Which of 12 crystals of three elements comes to a volume per atom of 31.20 Å³, within 0.60 Å³, was determined through successive PET-OMat-S calculations in UPET 0.3.1, one candidate per run. The following table lists the candidates with their previously known mean atomic masses.

| candidate | mean atomic mass (u) |
|---|---|
| K3NaAg8 (P3m1) | 83.6 |
| HfRuN2 (P3m1) | 76.9 |
| Sr2Zn5Cd5 (P-6m2) | 88.7 |
| GeSn2Te3 (P-3m1) | 115.5 |
| HfVH4 (R-3m) | 38.9 |
| WPN (P3m1) | 76.3 |
| Fe3Co4Pt (P4/mmm) | 74.8 |
| Nb6SiPb (Pm-3) | 99.1 |
| ZrNbH4 (R-3m) | 31.4 |
| HfNiSi (half-Heusler) | 88.4 |
| Li6MnCl8 (Fm-3m) | 25.3 |
| Nb4Pd3P8 (P-4m2) | 62.6 |

Among crystals of three elements, a higher mean atomic mass has in earlier results mostly gone with a larger volume per atom, which served as a guide in choosing the next candidate.

Starting with WPN, the calculation gives a volume per atom of 12.50 Å³. As the value is below the target, GeSn2Te3 is chosen next for its higher mean atomic mass of 115.5 u, and it gives 30.83 Å³. Its result meets the target of 31.20 Å³ within the tolerance, which identifies it as the crystal sought.